The task is to find, among 9 crystals that contain palladium, one with a volume per atom of 15.6 Å³, to within 0.5 Å³. Each candidate needs its own PBE calculation in CP2K 2026.2.

The table below lists the mean atomic mass of every candidate, which is already known.

```
candidate      structure  mean atomic mass (u)
LaPdBiSb          P4/nmm                144.02
Cu5PdSn2            Pmm2                 82.70
PdRu              P4/mmm                103.75
NiPdGe            P4/nmm                 79.25
HgPd3         Cu3Au type                129.96
PdPt2Si           P2_1/m                131.17
CePdBi      half-Heusler                151.84
CoPdRu2Si8           R3m                 49.35
Pd2Si       antifluorite                 80.31
```

The choice follows a trend from earlier results for crystals that contain palladium. Where the mean atomic mass is higher, the volume per atom is mostly larger as well.

The search begins with LaPdBiSb. The calculation yields a volume per atom of 27.4 Å³. Since the value exceeds the target, NiPdGe comes next, with a lower mean atomic mass of 79.25 u. It gives 14.1 Å³. A straight line through the last two results puts the target at a mean atomic mass of about 86.55 u. Of the candidates left, Cu5PdSn2 comes nearest with 82.70 u, and it gives 15.2 Å³. The value is close enough to 15.6 Å³, so this crystal is the answer.